## Finding the pressure that gives BaSrZrHfO6 (Pmmm) a chosen minimum direct gap

At what pressure does the minimum direct gap of BaSrZrHfO6 (Pmmm) reach 3.529 eV, within 0.006 eV? Calculations with PBE in SIESTA answer this. The geometry was not relaxed here. That step used PBEsol beforehand. We may pick from 0, 2.5, 5, 7.5 and 10 GPa. No other setting can be run.

We start at 0 GPa. The result is 3.441 eV.

Because the first run sat at the end of the range and came out too low, only one side can be searched. 5 GPa is tried next. It yields 3.503 eV.

By a straight line through the last two points, the target lies at about 7.1 GPa. The run at 7.5 GPa, the nearest setting, gives 3.530 eV.

That is close enough to 3.529 eV. The search stops after three runs.